The question is which biaxial strain in the (001) plane brings the minimum direct gap of ZrSi2GeO8 (C2/m) to 4.92 eV within 0.01 eV. It is answered by runs with G0W0@PBE in VASP. All calculations start from structures relaxed with r2SCAN. The available settings are limited to 0, +0.8, +1.6 and +2.4 %.

The search begins at 0 %, which gives 5.00 eV. The first run used an end setting. Its result is too high. So the remaining candidates all lie on one side. The run at +1.6 % comes next. It yields 4.85 eV. By a straight line through the last two results, the target lies at about +0.85 %. The nearest setting available is +0.8 %. There the result is 4.93 eV. This matches the target of 4.92 eV within the tolerance. The search stops here.